Among 13 crystals that contain scandium, a crystal with a band gap of 5.860 eV, within 0.200 eV, is sought. Candidates are calculated one after another with HSE06, using the unnamed code. Prior to these calculations, the structures had been relaxed with r2SCAN.

Values of mean atomic mass, already available for each candidate, are as follows.

| candidate | structure | mean atomic mass (u) |
|---|---|---|
| YSc2In2N5 | C2/m | 48 |
| Sc2AlGaO6 | P-6m2 | 28 |
| ScAlO3 | R-3c | 24 |
| Sc4InBAs6 | P3m1 | 63 |
| Sc2GeS | R-3m | 49 |
| Sc4Al3N7 | C2/m | 26 |
| ScAl2Ag3O6 | C2/m | 43 |
| La2Sc2Ga2InN7 | Imm2 | 51 |
| ScAl2InO6 | Cm | 31 |
| Sc2O | I4_1/amd | 35 |
| ScNbO4 | P-4m2 | 34 |
| ScGaCu2O4 | P-3m1 | 38 |
| Sc2PtIr | P4/mmm | 119 |

Earlier results for crystals that contain scandium show that those with a higher mean atomic mass mostly have a smaller band gap. This guides the choice of candidates.

The search starts with ScAl2InO6, for which the calculation gives 5.032 eV. The result lies below the target. Moving to a lower mean atomic mass, the next candidate is ScAlO3 (24 u), which gives 5.782 eV. This lies within the tolerance, and the crystal is accordingly the one being looked for.